At which strain along [0001] under uniaxial stress does the volume per atom of WN (WC type) reach 10.233 Å³, within 0.009 Å³? I answer this question with r2SCAN calculations in the unnamed code. The settings at which I am able to carry out runs are 0, +1.5, +3 and +4.5 %.

At 0 % the calculation gives 10.184 Å³. My result is too low at this point. Since stretching a crystal usually gives it more volume, the next setting should be +1.5 %. It gives 10.230 Å³. This is within the tolerance, so the search ends here.